The aim is to find the biaxial strain in the (0001) plane giving PtRu5 (P-6m2) a density of 13.886 g/cm³, accurate to 0.020 g/cm³. Each run is an r2SCAN calculation in the unnamed code. The set of possible runs is fixed: -0.75, 0, +0.75 and +1.5 %.

At 0 %, the first value obtained is 14.031 g/cm³.

So far the result is too high, and we know that stretching a crystal usually lowers its density. That points to +0.75 % as the next setting. It gives 13.891 g/cm³. This meets the target of 13.886 g/cm³ within the tolerance, so no further runs are needed.